The question addressed here is which of 10 crystals of three elements reaches a band gap of 6.640 eV, allowing a deviation of 0.200 eV. Candidates were calculated singly with HSE06@PBE in GPAW 26.7.0. Before these calculations, all structures were relaxed with PBEsol. The mean atomic mass is available for all candidates and is tabulated here.

```
candidate  structure  mean atomic mass (u)
CsNa3Cl4       Pm-3m                  43.0
LaYSe3          P3m1                  92.9
YHO2            Pnma                  30.5
AlGa3P4         Amm2                  45.0
TaSbO5          Amm2                  54.7
Si3GeSn2       I-4m2                  65.7
HfGeO4            Pc                  52.5
MgSiO3           R-3                  20.1
Na2Si2Se5       Cmcm                  55.2
NaLi3F4        Pm-3m                  15.0
```

Earlier results for crystals of three elements show that those with a higher mean atomic mass mostly have a smaller band gap. This tendency guides the choice of the next candidate. The first candidate is HfGeO4, whose band gap comes out as 5.510 eV. To raise the result, a candidate with a lower mean atomic mass is needed. CsNa3Cl4, at 43.0 u, gives 4.894 eV. The result for CsNa3Cl4 does not follow the expected trend and moves away from the target. The mean atomic mass is therefore only a partial guide, and further candidates are considered. To raise the result, a candidate with a lower mean atomic mass is needed. YHO2, at 30.5 u, gives 6.590 eV. Since the value is within the tolerance, this crystal is identified as the one sought, and no further candidates need to be examined.